The question is which of 10 crystals of space group P6_3/mmc reaches a density of 12.81 g/cm³, within 0.40 g/cm³. We answer it by calculating one candidate after the other with LDA in VASP. Before any calculation, we already know the mean atomic mass of each candidate, as listed below.

```
candidate	mean atomic mass (u)
CaO	28.04
SrO	51.81
Na	22.99
Re2C	128.14
PbS	119.63
SnO	67.35
ZnS	48.72
BP	20.89
Ru	101.07
BaO	76.66
```

For crystals of space group P6_3/mmc, earlier results suggest that mean atomic mass and density mostly rise together. A candidate with a higher mean atomic mass is therefore likely to have a higher density, and we choose accordingly.

Our first candidate, BaO, has a density of 5.30 g/cm³.

The result is below the target. We therefore try Re2C, with a higher mean atomic mass of 128.14 u, and obtain 18.81 g/cm³.

The last two results, joined by a straight line, reach the target at a mean atomic mass of roughly 105.28 u. Ru, with 101.07 u, is the nearest candidate left, and its result is 12.73 g/cm³.

This is the crystal we were looking for, and the search ends here after three runs.